## Which pressure gives NbSn3S8 (P-3m1) the wanted lattice parameter c

At which pressure does NbSn3S8 (P-3m1) have a lattice parameter c of 5.45 Å, within 0.01 Å? The calculations below, done with LDA in VASP, answer this. The available settings for runs are 0, 0.5, 1 and 2 GPa, and no others.

Starting at 0 GPa gives 5.59 Å. The value so far is too high. Since pressure usually shortens the lattice parameters, the next run was 1 GPa, which gave 5.46 Å. This meets the target of 5.45 Å within the tolerance, and the search stops after two runs.